## Finding a crystal with a given density of states near the Fermi level among crystals of four elements

Here the task was to find, among 8 crystals of four elements, a crystal with a density of states near the Fermi level of 0.454 states/eV per atom (tolerance 0.010 states/eV per atom). We worked through them one by one with PBEsol+SOC calculations in GPAW. We did not relax the structures in these runs. That had been done beforehand with PBEsol.

We already had the mean atomic mass for each candidate, as the table below shows.

<table>
<tr><th>candidate</th><th>structure</th><th>mean atomic mass (u)</th></tr>
<tr><td>Ga3AsPN</td><td>P3m1</td><td>55</td></tr>
<tr><td>ScTaIn2As2</td><td>F222</td><td>101</td></tr>
<tr><td>SrZrZn4Sb4</td><td>P2/m</td><td>93</td></tr>
<tr><td>Ta2Nb2Si3Ge</td><td>Pm</td><td>88</td></tr>
<tr><td>AlGa3As2N2</td><td>Cmm2</td><td>52</td></tr>
<tr><td>In3AsPN</td><td>P3m1</td><td>77</td></tr>
<tr><td>BaTiNi2Sb2</td><td>R3m</td><td>91</td></tr>
<tr><td>Hf4Al2CN</td><td>P-3m1</td><td>99</td></tr>
</table>

Earlier work on crystals of four elements had shown that a higher mean atomic mass mostly meant a higher density of states near the Fermi level, so we chose accordingly.

The search began with Ta2Nb2Si3Ge, at 0.402 states/eV per atom. With the result below the target, we chose SrZrZn4Sb4, which had a higher mean atomic mass at 93 u, and got 0.460 states/eV per atom. That matched 0.454 states/eV per atom, which made this the crystal we had been after.